For RbBr (rock salt), the aim is an ionisation energy of 5.126 eV within 0.002 eV. The thickness of a film with (110) faces is varied, and each setting is calculated with PBEsol in SIESTA. Only the settings 4.8, 9.7, 14.5 and 19.4 Å were available for the runs.

The initial setting is 9.7 Å, and it gives 5.162 eV.

That result is too high. To see which direction lowers it, a second run is made at 14.5 Å, giving 5.127 eV.

With 5.127 eV at 14.5 Å, the target of 5.126 eV is reached within the tolerance after two runs.